Which biaxial strain in its plane gives ZnSnSe2 (single layer) a band gap of 1.20 eV, within 0.03 eV? To find out, we ran WC calculations in FLEUR MaX-R8.1 at several settings. Before these calculations, all structures were relaxed with r2SCAN. The calculations are restricted to the following settings: 0, +1.2, +2.4 and +3.6 %.

A first calculation at +3.6 % gives a value of 0.85 eV. Since the value from the first run is too low and that run already used the end of the range, every remaining candidate lies on one side. The next candidate, +1.2 %, gives 1.21 eV. This lies within the tolerance, which completes the search. Between the runs, the interpolated setting for exactly 1.20 eV is about +1.27 %.